Finding the strain along [100] under uniaxial stress that gives Cu5AgSn2 (Pm) a target uniaxial stress

I searched for the strain along [100] under uniaxial stress at which the uniaxial stress of Cu5AgSn2 (Pm) comes to 0.97 GPa, with a tolerance of 0.10 GPa, running PET-OMAD-S in UPET. The only settings I can do runs at are -1.5, -0.75, +0.75 and +1.5 %.

My first run was at −1.5 %, which gives −1.12 GPa. The current value is too low. I went to −0.75 % because more stretching needs more tensile stress, and that run returned −0.53 GPa. The straight line through the last two results hits the target around +1.16 %. The closest setting is +1.5 %, and that gives 0.97 GPa. That meets the target within the tolerance, after three runs.